Among 16 crystals of space group Im-3m, one with a Young's modulus of 327 GPa within 10 GPa is sought. Each candidate is calculated separately using PET-OMAD-S in UPET.

The following table gives the formation energy of every candidate. These values come from earlier calculations.

\begin{tabular}{lr}
\hline
candidate & formation energy (eV/atom) \\
\hline
TeSe3 & 0.0602 \\
Mg4TlAg3 & -0.1683 \\
Zr4Pt7Ge6 & -0.7912 \\
Ti4Be3Ru & -0.2460 \\
Al3Ru4Si & -0.6937 \\
SrCa4La3 & 0.1578 \\
Mg4AgAu3 & -0.5112 \\
Cd7Pt3 & -0.1856 \\
Mg4Tl3Ag & -0.0819 \\
Mg4Ag3Au & -0.3351 \\
Ti4BeRu3 & -0.5432 \\
AlRu4Si3 & -0.7552 \\
Y3ScCu4 & -0.2198 \\
TiRu4Si3 & -0.8324 \\
Nb7Au & -0.0398 \\
InSb7 & 0.1471 \\
\hline
\end{tabular}

The choice was guided by earlier results for crystals of space group Im-3m, in which a higher formation energy mostly comes with a lower Young's modulus.

1. The first candidate is Ti4Be3Ru, with a Young's modulus of 160 GPa.
2. The value is under the target. Next is Zr4Pt7Ge6, whose formation energy is lower, at -0.7912 eV/atom. The result is 116 GPa.
3. The result for Zr4Pt7Ge6 moved away from the target, against the rule of thumb. The formation energy therefore does not determine the result alone. Since the value is too low, the next candidate should have a lower formation energy. TiRu4Si3 (-0.8324 eV/atom) is chosen and gives 326 GPa.

This is the crystal being searched for, and the search ends after three runs.